Target: a volume per atom of 36.539 Å³ for BaSe (rock salt), within 0.100 Å³. Variable: biaxial strain in the (001) plane. Method: PBEsol in GPAW 26.7.0. For this search, runs are limited to -2, -1, 0, +1 and +2 %.

A first calculation at −2 % gives 34.164 Å³. The current value is too low. Since stretching a crystal usually gives it more volume, the next run moves to −1 %, which gives 34.765 Å³.

The last two runs define a straight line that meets the target at about +2.0 %. At +2 %, the nearest setting available, the result is 36.600 Å³. The value is within the tolerance. The search ends.